Calculations with PBE0@PBE in GPAW 26.7.0 are used to find the biaxial strain in the (001) plane that brings the minimum direct gap of LaAlO3 (I4/mcm) to 6.08 eV, within 0.02 eV. The crystal structures were relaxed with PBE beforehand. Calculations are available only at the following settings: 0, +1, +2 and +3 %.

Starting at 0 %, the value comes out as 6.05 eV. Because the first setting lay at the limit of the range and the value came out too low, only one side is left to search. The run at +2 % gives 6.21 eV. The target lies between the results at 0 % and +2 %, so the next run is at +1 %. It gives 6.13 eV. The search ends without a setting that meets the target. The settings 0 % and +1 % are adjacent, and their results enclose 6.08 eV, yet both lie outside the tolerance. Of the two, 0 % comes closest with 6.05 eV. Interpolating linearly gives about +0.4 %.